Finding the biaxial strain in the (100) plane at which Al3CoNi (Imm2) reaches a target in-plane stress

The aim of this numerical experiment is to find the biaxial strain in the (100) plane at which the in-plane stress of Al3CoNi (Imm2) reaches −1.2 GPa, within 0.2 GPa, using PET-OMat-S calculations in UPET. Runs are available at -1, -0.5, +0.5 and +1 % and at no other setting.

We begin at −1 %, where the calculation yields −2.4 GPa. As the current result is too low and more stretching needs more tensile stress, the search continues on the side this indicates, with +0.5 %. That run gives 1.2 GPa. Drawing a straight line through the two most recent results, we estimate that the target is reached near −0.50 %. We therefore run at −0.5 %, the closest available setting, and obtain −1.1 GPa. The result therefore agrees with the target of −1.2 GPa within the tolerance, and no further runs are needed.